## Selection of a crystal by formation energy from crystals that contain molybdenum

We sought, among 9 crystals that contain molybdenum, a crystal with a formation energy of −0.25 eV/atom to within 0.04 eV/atom. Candidates were calculated one after another with rev-vdW-DF2 using VASP. Earlier calculations provide the mean nearest-neighbour distance for all candidates, as summarised below.

| candidate | mean nearest-neighbour distance (Å) |
|---|---|
| WMoTe4 (Cm) | 2.73 |
| PdMoTe4 (P-3m1) | 2.73 |
| NbMoSe4 (P-6m2) | 2.57 |
| MoTe2 (Pa-3) | 2.78 |
| HfMoTeSe3 (P3m1) | 2.65 |
| V2Mo2Te5Se3 (P3m1) | 2.64 |
| WMoTe3Se (P-3m1) | 2.68 |
| MoS2 (P6_3/mmc) | 2.41 |
| Mo2TeSe (P3m1) | 2.61 |

The choice of candidates was guided by earlier results for crystals that contain molybdenum, in which a larger mean nearest-neighbour distance mostly goes with a higher formation energy.

The first candidate, WMoTe4, gives a formation energy of −0.15 eV/atom. Since the result is too high, HfMoTeSe3, whose mean nearest-neighbour distance is smaller at 2.65 Å, was calculated next, giving −0.72 eV/atom. Since the result is too low, WMoTe3Se, whose mean nearest-neighbour distance is larger at 2.68 Å, was calculated next, giving −0.24 eV/atom. The result for WMoTe3Se, −0.24 eV/atom, lies within the tolerance, and the search ends after three runs.